Finding the biaxial strain in the (0001) plane that sets the minimum direct gap of SrHfO3 (R-3)

The task is to find the biaxial strain in the (0001) plane at which SrHfO3 (R-3) has a minimum direct gap of 5.620 eV, within 0.020 eV. Each trial is a TPSSh calculation in VASP 6.6.1. All geometries were taken from earlier relaxations with r2SCAN. The calculations can be carried out only at the following settings: -1, 0, +1 and +2 %.

The first run, at 0 %, gives 5.743 eV.

We are above the target, but with only one point we cannot say which way to move. A run at -1 % gives 5.853 eV.

From a linear estimate, about +1.1 % should hit the target. The closest available setting is +1 %, and its result is 5.614 eV.

We are within the tolerance, so the search is complete.